The question here is at which pressure the mean nearest-neighbour distance of MnCo3Ni (R3m) reaches 2.3998 Å, within 0.0009 Å. It is answered with PBEsol calculations in VASP. For this question the available runs cover 0, 2, 4 and 6 GPa only.

A first calculation at 0 GPa returns 2.4110 Å.

So far the result is too high. It is known that pressure usually brings the atoms closer together, so 2 GPa is the natural next step, and it gives 2.4044 Å.

By a linear estimate from the last two runs, the target should lie near 3.4 GPa. Using the closest available setting, 4 GPa, gives 2.3992 Å.

This meets the target of 2.3998 Å within the tolerance, and the search is complete.

All runs from the steps above are collected in the table below, kept in the order in which they were done.

\begin{tabular}{lr}
\hline
pressure (GPa) & mean nearest-neighbour distance (Å) \\
\hline
0 & 2.4110 \\
2 & 2.4044 \\
4 & 2.3992 \\
\hline
\end{tabular}